For HfSiO4 (I4_1md), the question is which pressure yields a lattice parameter c of 5.889 Å within 0.004 Å. Calculations with PET-OMAD-S+D3(BJ), carried out in UPET, provide the answer. It should be kept in mind that the calculations were restricted to 0, 5, 10, 15 and 20 GPa.

The search opens with a run at 10 GPa, which gives 5.925 Å. The current value is too high, and the physics offers a clear guide here: pressure usually shortens the lattice parameters. Following this, the search turns to 15 GPa, where the value is 5.905 Å.

A straight line through the last two runs reaches the target at about 19.0 GPa. The nearest available setting is 20 GPa, which gives 5.887 Å. This meets the target of 5.889 Å within the tolerance, which concludes the search after three runs.